Target for this series: a density of 6.557 g/cm³ for BaZrAl2O6 (P4/mmm), within 0.030 g/cm³, by adjusting the pressure. Calculations are done with PET-OMAD-S in UPET 0.3.1. No settings other than 0, 5, 10 and 20 GPa could be computed in this series.

A first calculation was made at 0 GPa. It gave 6.035 g/cm³. Since the value so far is too low and pressure raises the density, the search continued with 5 GPa. This run gave 6.182 g/cm³. A straight line through the last two runs reaches the target at about 17.8 GPa. The nearest available setting, 20 GPa, gave 6.561 g/cm³. This result falls within the accepted tolerance around the target of 6.557 g/cm³. No further setting was tested.